The target here is a density of 7.16 g/cm³ for TaVO4 (Cmmm), accepted within 0.01 g/cm³. Runs at different values of the biaxial strain in the (001) plane are calculated with MACE-MPA-0 in MACE until one meets it. Calculations are possible at -0.8, 0, +0.8 and +1.6 %. Settings in between these values are not covered.

The first run, at 0 %, gives 7.09 g/cm³. The next setting follows from the fact that stretching a crystal usually lowers its density. Since the value so far is too low, the run is made at −0.8 %, and the result is 7.16 g/cm³. That is close enough to the target of 7.16 g/cm³, and the search stops after two runs.